For YN (rock salt) we set out to find the thickness of a film with (001) faces at which its band gap reaches 0.348 eV, within 0.007 eV, by calculation with PBE in Quantum ESPRESSO. Only the settings 7.4, 9.8, 12.3 and 14.7 Å were available for runs, and no values between them have been computed.

We began at 12.3 Å and obtained 0.228 eV. The result lay too low. To learn which way to move, we ran a second calculation at 9.8 Å, giving 0.280 eV. Because the last step was too short, we took the next one further in the same direction, to 7.4 Å, and obtained 0.351 eV. The result matches the target of 0.348 eV within the tolerance, and with three runs made the search was finished.